Here the question is which of 10 crystals that contain aluminium reaches a volume per atom of 13.2 Å³, within 0.4 Å³. We answer it by calculating one candidate after another with PBE in the unnamed plane-wave code. For every candidate, the mean atomic mass is available beforehand and appears in the table below.

\begin{tabular}{lrr}
\hline
candidate & structure & mean atomic mass (u) \\
\hline
Sc5Al & P-3m1 & 42 \\
Al2Pt & P31m & 83 \\
Al2Cu3 & P-6m2 & 49 \\
AlW & R-3m & 105 \\
Al3Fe & P4\_2/mnm & 34 \\
ScAl2Sb2As & Cmmm & 70 \\
Zr2AlSe4 & Pmm2 & 75 \\
AlRu & rock salt & 64 \\
SrAlO4 & P4/mmm & 30 \\
AlN & I4/mcm & 20 \\
\hline
\end{tabular}

The search draws on a trend among crystals that contain aluminium: in earlier results, those with a higher mean atomic mass mostly show a larger volume per atom. We begin with Al2Pt and obtain 15.3 Å³. To bring the result down, the next candidate is ScAl2Sb2As, whose mean atomic mass of 70 u is lower. It gives 25.5 Å³. For ScAl2Sb2As, the value moves the wrong way despite its mean atomic mass, which shows the limits of the rule of thumb. The search continues. Since the value is too high, the search moves to AlN, whose mean atomic mass is lower at 20 u. Its result is 11.1 Å³. The last two results, joined by a straight line, reach the target at a mean atomic mass of about 27 u. Next comes SrAlO4, the closest left at 30 u, which gives 13.1 Å³. This crystal is the one the search looks for, so the search ends.